The question here was which of the 11 crystals that contain lead reaches a band gap of 1.952 eV to within 0.090 eV. I used r2SCAN in VASP 6.6.1 and calculated the candidates one after the other. For the geometry of each crystal I used structures relaxed earlier with PBEsol. For every candidate the mean atomic mass was known beforehand, as shown in the table.

```
candidate      structure  mean atomic mass (u)
Si5PbN8               Pm                 32.83
CaPbSe2           P4/mmm                101.31
SiSnPbC           Pmn2_1                 91.50
ZnCdCu4Pb2Te8       Amm2                116.70
CdPbSe2           Pmn2_1                119.39
CdPbTeSe            P3m1                131.55
ScTaPb2O6           Imm2                 73.63
Cd3PbS4              R3m                 84.08
SrSn2PbO6         P4/mmm                 62.82
CaCdPb             P-62m                119.90
SiGe2Pb            P-4m2                 95.14
```

My choice was guided by a trend in earlier results for crystals that contain lead: those with a higher mean atomic mass mostly have a smaller band gap.

My first calculation was for SiSnPbC, with a result of 0.000 eV.

Since the result was below the target, I moved to a lower mean atomic mass and tried Si5PbN8 (32.83 u), which gave 1.957 eV.

That meets the target of 1.952 eV within the tolerance, so this is the crystal I wanted, found after two runs.